## Choosing from crystals of three elements by effective hole mass

The target is an effective hole mass of 0.37 mₑ, within 0.08 mₑ, among 10 crystals of three elements. Each candidate's effective hole mass is calculated in turn with r2SCAN in VASP. Previous calculations provide the band gap for all candidates, as follows:

| candidate | structure | band gap (eV) |
|---|---|---|
| K2SnO3 | Pnma | 2.9 |
| Zn3CdO4 | Amm2 | 0.7 |
| Al5InN6 | P3m1 | 1.9 |
| ScB3N4 | P-43m | 3.3 |
| GeSn3O8 | Pmmm | 1.5 |
| Cd4Te3S | Cm | 0.8 |
| CsAgO | Cmcm | 1.6 |
| Ga6As5P | P3m1 | 1.0 |
| Mg7ZnO8 | P2/m | 4.7 |
| Li2CO3 | P6_3/mmc | 4.9 |

Among crystals of three elements, a larger band gap has mostly gone with a larger effective hole mass in earlier results. That guided the choice here.

First candidate: GeSn3O8, giving 1.57 mₑ. That is too high, so the next candidate has a smaller band gap: Zn3CdO4, at 0.7 eV. It gives 0.41 mₑ. That meets the target of 0.37 mₑ, and the search stops after two runs.